Calculations with MACE-MPA-0 in MACE 0.3.16 were used to find at which biaxial strain in the (001) plane the density of Sc3Co2Ge3 (Cmcm) came to 5.83 g/cm³, within 0.01 g/cm³. The settings open to the runs were limited to -2, -1, 0, +1 and +2 %.

A first run was made at −1 %, giving 6.02 g/cm³. At this point the result was too high. It is known that stretching a crystal usually lowers its density, so the search moved to 0 %. This gave 5.96 g/cm³. The straight line through the two latest points met the target at about +2.2 %. At +2 %, the nearest available setting, the result was 5.83 g/cm³. That value was close enough to 5.83 g/cm³, and the search stopped there, having taken three runs.

All runs described above are listed below in the order in which they were carried out.

```
strain (%)  density (g/cm³)
−1                     6.02
0                      5.96
2                      5.83
```